Goal of this workflow: an elastic constant C33 of 552.22 GPa (within 7.00 GPa) for TiMoN2 (P-6), reached by adjusting the share of Mo replaced by Cr. Each run is a PET-OMat-S calculation in UPET. Calculations are possible at 0, 33.3, 66.7 and 100 %, and at no other settings.

At 100 %, the first calculation comes out at 493.79 GPa. With the first run at the end of the range already too low, every remaining candidate lies on one side. The workflow picks 66.7 % and obtains 537.37 GPa.

Still short of the target after a step in the right direction. At 33.3 %, further along, the value is 573.34 GPa. Neither 33.3 % nor 66.7 % gives a result within the tolerance, although the target 552.22 GPa lies between them and no setting sits in between. We report 66.7 % as the closest, with 537.37 GPa. Drawing a straight line between the two results suggests the target would be reached near 53 %.